Here the question is which of 14 crystals of space group Amm2 gives a maximum zone-centre phonon frequency without LO shift of 783.2 cm⁻¹. A deviation of 20.0 cm⁻¹ is allowed. The maximum zone-centre phonon frequency without LO shift is calculated candidate by candidate, using SevenNet-0 in SevenNet 0.13.0.

The table below shows the mean nearest-neighbour distance for each candidate. These values come from earlier calculations.

```
candidate	mean nearest-neighbour distance (Å)
KZr2AlO6	1.9838
ScBAs2	2.2003
Ta2VRu3Si3	2.4994
NbGeO3	1.9305
Zr2VRu3Si3	2.5330
KYZr2O6	2.1664
MgCd3Se2S2	2.5631
KScZr2O6	2.1195
ZrWO5	1.9366
TiTa2N3	2.2058
NbInSn2O6	2.0161
KLaZr2O6	2.2050
FeAuSe2	2.4524
MnFeB2	1.9761
```

Earlier results for crystals of space group Amm2 show a trend. Those with a larger mean nearest-neighbour distance mostly have a lower maximum zone-centre phonon frequency without LO shift. This guides the choice. First comes Ta2VRu3Si3. Its result is 435.1 cm⁻¹. This lies below the target. A smaller mean nearest-neighbour distance should help. KScZr2O6 is taken next, with a mean nearest-neighbour distance of 2.1195 Å. The result is 771.8 cm⁻¹. The value lies within the tolerance. The crystal we wanted has been found.